At what strain along [010] under uniaxial stress does the effective electron mass of ZrHfSn2S8 (C2/m) reach 0.333 mₑ, to within 0.005 mₑ? This question is addressed here by calculations with r2SCAN in VASP 6.6.1. The set of settings at which calculations were possible is limited to -0.5, 0, +0.5 and +1 %.

The first calculation, at 0 %, gives 0.254 mₑ. Being too low, the first value calls for a second run, since the appropriate direction cannot be inferred from one result. At +0.5 %, the value is 0.247 mₑ. The last step moved the value away from the target, so the next calculation is made on the other side, at −0.5 %. It gives 0.332 mₑ. This lies within the tolerance around the target of 0.333 mₑ, and the search ends after three runs.